We want to know the pressure at which YSc4Al2N7 (R3m) has a lattice parameter c of 52.6843 Å, to within 0.0600 Å. The runs below were done with PET-OMAD-S in UPET. Calculations are available only at the following settings: 0, 4, 8, 12 and 16 GPa.

At 4 GPa, the first run gives 53.0023 Å. At this point the result is too high. It is known that pressure usually shortens the lattice parameters. The search therefore continues with 8 GPa, and the value becomes 52.6903 Å. The result lies within the tolerance, and no further runs are needed.